Goal: among 11 crystals that contain lithium, find one with a band gap of 1.313 eV within 0.100 eV. The band gap is computed with r2SCAN in the unnamed code for one candidate after another. The candidates and their formation energies, taken from earlier calculations, are listed below.

```
candidate	structure	formation energy (eV/atom)
SrLi2Ta2O7	I4/mmm	-3.0476
LiMnAsO4	Pnma	-1.8595
NaLiTe2	P3m1	-0.8122
Li4Mg3Bi	Im-3m	-0.2056
LiCoIrSi	P3m1	-0.5044
Li8Te3O	Pm-3m	-1.2051
Li2YSbSe4	P2/m	-1.3322
Li3PO4	Pmn2_1	-2.5893
LiGa2CuTe4	I-42m	-0.5222
Sr2LiPt	R3m	-0.5310
LiAsSe2	R-3m	-0.5723
```

Earlier results for crystals that contain lithium show that those with a higher formation energy mostly have a smaller band gap. This relation guides the choice among the candidates.

The first candidate is LiMnAsO4, with a band gap of 1.508 eV. The value lies above the target, which points to a higher formation energy. The next candidate is Li2YSbSe4, with −1.3322 eV/atom, and it yields 1.371 eV. This is the crystal I was looking for, so the search ends here.